The goal here is to find the biaxial strain in the (0001) plane at which Zr2TeS3 (P3m1) has a density of states near the Fermi level of 0.54 states/eV per atom, within 0.01 states/eV per atom. We answer this with PBE+D3(BJ), using the unnamed code. Keep in mind that the settings are fixed in advance. Only -3, -1.5, 0, +1.5 and +3 % can be used.

At 0 %, the first run gives a value of 0.50 states/eV per atom. The result lies too low. One point alone does not show the trend, so we add a run at −3 %, which yields 0.56 states/eV per atom.

A straight line through the last two runs reaches the target at about −2.0 %. The nearest available setting is −1.5 %, which gives 0.53 states/eV per atom. Since this is close enough to 0.54 states/eV per atom, the search is complete.

The runs discussed above are gathered in the following table, listed in the order they were carried out.

\begin{tabular}{lr}
\hline
strain (\%) & DOS within 0.2 eV of the Fermi level (states/eV per atom) \\
\hline
0 & 0.50 \\
-3 & 0.56 \\
-1.5 & 0.53 \\
\hline
\end{tabular}